At which pressure does the density of Ga2In2SbAs2P (C2) come to 5.516 g/cm³, within 0.020 g/cm³? This is answered with calculations in CP2K 2026.2, using PBE+D3. Calculations are available only at 0, 2, 4 and 6 GPa.

A first calculation at 0 GPa yields 5.193 g/cm³. The current value is too low. From physics, pressure raises the density. The search therefore moves to 4 GPa. This run gives 5.527 g/cm³. That meets the target of 5.516 g/cm³. No further runs are needed.